Which pressure gives GaCuCl4 (Cmmm) a lattice parameter c of 3.6013 Å, to within 0.0030 Å? rev-vdW-DF2 runs in CP2K 2026.2 settle this. Only the settings 0, 2, 4, 6 and 8 GPa are available for runs.

First run: 8 GPa, giving 3.5372 Å. So far the value is too low, and pressure usually shortens the lattice parameters. Hence the next run uses 6 GPa. Result: 3.5586 Å. A straight line through the last two runs reaches the target at about 2.0 GPa. The nearest available setting is 2 GPa, which gives 3.5936 Å. Right direction, too short a step. Going further, to 0 GPa, gives 3.6002 Å. This lies within the tolerance of the target, so no further run is needed. Total: four runs.